Searching crystals that contain bismuth for a wanted band gap

I want to find which of 9 crystals that contain bismuth has a band gap of 1.530 eV, within 0.060 eV. I calculate the band gap for one candidate at a time with PBE in ABINIT. Before these runs, the structures were relaxed with PBEsol. Candidates with their mean atomic mass, known in advance:

\begin{tabular}{lrr}
\hline
candidate & structure & mean atomic mass (u) \\
\hline
PtBi & CsCl type & 202 \\
KTi2BiO6 & P4/mmm & 44 \\
Al5BiP4 & I-4 & 47 \\
InBi & R-3m & 162 \\
LiBiO3 & R-3c & 53 \\
Ga2InBiO6 & P-3m1 & 56 \\
InBi & NiAs type & 162 \\
K3Bi & Fm-3m & 82 \\
AlInBiAs & R3m & 106 \\
\hline
\end{tabular}

From what I have seen before for crystals that contain bismuth, the band gap tends to fall as the mean atomic mass rises. I pick candidates on that basis.

1. For LiBiO3, the first candidate, the result is 0.693 eV.
2. That falls short, so I went to a lower mean atomic mass with KTi2BiO6 (44 u): 1.895 eV.
3. Above target. Next candidate: Al5BiP4, mean atomic mass 47 u, which is higher. It gives 1.248 eV.

Stopping the search. By the guiding rule and what I have computed, the mean atomic mass of the crystal I am after should sit between 44 u and 47 u. None of the remaining candidates lies there. Closest so far: Al5BiP4, at 1.248 eV.